Screening of crystals that contain zinc for a given transverse speed of sound

We sought the crystal among 13 crystals that contain zinc whose transverse speed of sound is 3.00 km/s, within 0.06 km/s. The transverse speed of sound was calculated for one candidate at a time with PET-OMat-S in UPET.

The mean nearest-neighbour distance of each candidate is known from earlier calculations and is listed below.

\begin{tabular}{lr}
\hline
candidate & mean nearest-neighbour distance (Å) \\
\hline
Zn4NiCu3 (I4/mmm) & 2.58 \\
ZnCd2Hg3Te6 (P3m1) & 2.83 \\
HfZnGa2N4 (I-42m) & 2.00 \\
SrCaZn4P4 (C2/m) & 2.56 \\
ZnCd3Te3Se (R3m) & 2.73 \\
Na6ZnSe2S2 (Cmc2\_1) & 2.66 \\
ZnSiAsP (R3m) & 2.35 \\
ZnInSiN3 (Cc) & 1.86 \\
LiLa2ZnIn2 (P-6m2) & 3.02 \\
La3Zn2Tl (P-3m1) & 3.29 \\
ZnCd7Te4Se2S2 (Pm) & 2.66 \\
SrZnO2 (P4/mmm) & 2.20 \\
MgZnCd2Te4 (Ama2) & 2.76 \\
\hline
\end{tabular}

For crystals that contain zinc, earlier results indicate that the transverse speed of sound is mostly lower where the mean nearest-neighbour distance is larger. The choice of candidates follows this trend.

ZnCd3Te3Se was calculated first and gave a transverse speed of sound of 1.66 km/s. The value was too low. The next candidate, HfZnGa2N4, has a smaller mean nearest-neighbour distance of 2.00 Å, and it gave 3.03 km/s. It is therefore the crystal that was looked for. The search required two runs.